For SiSnPbC (Cm), runs with PET-MAD-S 1.6 in UPET search for the pressure that brings the mean nearest-neighbour distance to 2.2640 Å, within 0.0003 Å. Runs are possible only at 0, 0.5, 1 and 1.5 GPa.

At 1.5 GPa, the first run gives 2.2632 Å. It is known that pressure usually brings the atoms closer together. With the current value too low, that points to 0.5 GPa, and the run there gives 2.2685 Å. Results at 0.5 GPa and 1.5 GPa lie on either side of the target. At 1 GPa, between them, the value is 2.2649 Å. Neither 1 GPa nor 1.5 GPa hits the target of 2.2640 Å within the tolerance, although the two neighbouring settings bracket it. With 2.2632 Å, 1.5 GPa comes closest. On a straight line between their results, the target falls at about 1.26 GPa.